The aim is to find the strain along [001] under uniaxial stress at which the transverse strain of BaZrO3 (cubic perovskite) reaches -0.389 %, within 0.040 %. Calculations with r2SCAN in the unnamed code are used to answer this. Runs can be carried out at -2, -1, +1 and +2 %, and at no other settings.

At +1 %, the initial calculation yields -0.208 %. As the result is too high and a crystal that is stretched in one direction usually shrinks across it, the search moves to +2 %. That run gives -0.409 %. With this value inside the tolerance, no further runs are needed.